Among 11 crystals of space group I-4m2, we look for an effective hole mass of 2.366 mₑ. A deviation of up to 0.100 mₑ is accepted. Candidates are calculated one by one with LDA, using GPAW 26.7.0. These calculations start from structures relaxed with PBEsol.

We already know the band gap of every candidate from earlier calculations. Here they are.

| candidate | band gap (eV) |
|---|---|
| Al2InAs2P | 1.1 |
| BaCaCu4O4 | 1.6 |
| Zn3Te2S | 0.9 |
| YTaSi2O8 | 3.4 |
| AlIn2P3 | 1.2 |
| Cd3Te2S | 0.4 |
| KLiHgTe2 | 0.4 |
| YTaGe2O8 | 3.6 |
| Mg3Te2S | 1.9 |
| AlGa2AsP2 | 1.3 |
| MgScSe2I | 1.5 |

Earlier results for crystals of space group I-4m2 show that a larger band gap mostly goes with a larger effective hole mass. This guides the choice.

The first candidate is AlGa2AsP2. Its effective hole mass comes out at 0.204 mₑ. Too low. We move to a larger band gap and pick YTaSi2O8, whose band gap is 3.4 eV. This gives 2.384 mₑ. This is the crystal we wanted. It took two runs.